Strain along [001] under uniaxial stress required for a target volume per atom in TaW3C2N2 (Cm)

This entry documents a search for the strain along [001] under uniaxial stress at which TaW3C2N2 (Cm) attains a volume per atom of 10.500 Å³ (tolerance 0.009 Å³), using r2SCAN in VASP 6.6.1. Calculations are available only at the following settings: -1.6, -0.8, 0, +0.8 and +1.6 %.

The search begins at 0 %, where the result is 10.482 Å³. As stretching a crystal usually gives it more volume, and the value obtained so far was too low, the search continued with +1.6 %. The result was 10.572 Å³. As 0 % and +1.6 % give values on either side of the target, the next run is at +0.8 %, with a result of 10.527 Å³. The search ends without a match. Settings 0 % and +0.8 % are neighbours, and their results bracket 10.500 Å³, yet both fall outside the tolerance. Linear interpolation places the target at roughly +0.32 %. The nearest result is that of 0 %, namely 10.482 Å³.

For reference, every run described above is collected in the table below, in chronological order.

```
strain (%)	volume per atom (Å³)
0	10.482
1.6	10.572
0.8	10.527
```